This page records a search for the thickness of a film with (11-20) faces at which the work function of TiMoN2 (P-6m2) comes to 3.979 eV, with a tolerance of 0.003 eV. All runs use PBE in CP2K 2026.2. The crystal structures were relaxed beforehand with PBEsol. Only the settings 4.3, 5.7, 7.1 and 8.5 Å are available for runs.

The search begins with a run at 5.7 Å, giving 3.928 eV.
Too low, then, and with one run there is no telling which direction helps. A run at 7.1 Å follows and yields 3.971 eV.
Since the last step fell short of the target while moving the right way, we continue to 8.5 Å. The result is 3.978 eV.
That is within the tolerance, and the search is complete.